Below, the biaxial strain in the (0001) plane is varied for WMoSe4 (P-6m2) until its mean nearest-neighbour distance lies within 0.0009 Å of 2.5596 Å. The calculations were done in tblite with GFN1-xTB. Calculations are available only at the following settings: 0, +0.75, +1.5 and +2.25 %.

The first run, at 0 %, gives 2.5474 Å.

At this point the result is too low. It is known that stretching a crystal usually moves its atoms apart. The search therefore continues with +1.5 %, and the value becomes 2.5590 Å. The result lies within the tolerance, and no further runs are needed.